# Finding the strain along [100] under uniaxial stress that gives TaNO (P2_1/c) a wanted minimum direct gap

Here we search for the strain along [100] under uniaxial stress that gives TaNO (P2_1/c) a minimum direct gap of 2.09 eV, within 0.01 eV, using LDA in VASP 6.6.1. The choice is limited to -0.75, 0, +0.75 and +1.5 %, the only settings at which runs can be made.

We start at 0 % and get 2.04 eV. Too low. To learn which way to move, we run a second time at -0.75 % and get 1.97 eV. A straight line through the last two runs reaches the target at about +0.54 %. The nearest available setting is +0.75 %, which gives 2.09 eV. This is within the tolerance, so the search stops here.